**Finding the pressure that gives InN (wurtzite) the wanted volume per atom**

Problem: at which pressure does the volume per atom of InN (wurtzite) reach 16.26 Å³, to within 0.03 Å³? We answer this with PBE+D3 calculations in SIESTA 5.4.2. Keep in mind that calculations are available only at 0, 1.5, 3 and 4.5 GPa, so the answer has to be one of these settings.

The calculation at 4.5 GPa comes out at 15.68 Å³. So far the result is too low. Recall that pressure lowers the volume per atom. Following that, we try 1.5 GPa next and obtain 16.04 Å³. Fitting a straight line to the last two results suggests -0.3 GPa. Rounding to the nearest available setting, we run 0 GPa and get 16.25 Å³. The result lies within the tolerance, and we are done.